Setting the lattice parameter a of BPO4 (I-4) through the pressure

The lattice parameter a of BPO4 (I-4) is to be brought to 4.23 Å, within 0.02 Å. The required pressure is found by runs with PBEsol, done in VASP. Calculations can be carried out at 0, 4, 8 and 16 GPa, and at no other settings.

A first run at 0 GPa gives 4.38 Å. 4 GPa is chosen next. The reason is that the current value is too high and pressure usually shortens the lattice parameters. The run at 4 GPa gives 4.24 Å. The tolerance is met, so no further runs are needed.